### Finding the share of Ge replaced by Si that gives Ge3C (P-4m2) a chosen lattice parameter c

The aim is to find the share of Ge replaced by Si at which the lattice parameter c of Ge3C (P-4m2) reaches 5.158 Å, within 0.010 Å. Calculations with PBEsol in GPAW answer this. The available runs cover the settings 0, 33.3, 66.7, 83.3 and 100 %. No other setting can be run.

The search begins at 83.3 %, which gives 5.062 Å. The result lies below the target. To find the direction, a second run follows at 66.7 %, giving 5.099 Å. A linear estimate from the last two results points to about 40 %. The run at 33.3 %, the closest available setting, gives 5.161 Å. This result lies within the tolerance, so the search ends here.